**Finding the pressure that gives SrCaSi (Pnma) a target minimum direct gap**

Aim: find the pressure at which SrCaSi (Pnma) has a minimum direct gap of 0.66 eV, within 0.01 eV, using r2SCAN in the unnamed plane-wave code. The only available settings are 0, 2, 4 and 8 GPa.

At 8 GPa, the first run gives 0.41 eV. The opening run took the outermost setting and fell short of the target. This leaves a single direction open. Moving to 2 GPa gives 0.65 eV. The result is within tolerance, which ends the search after two runs.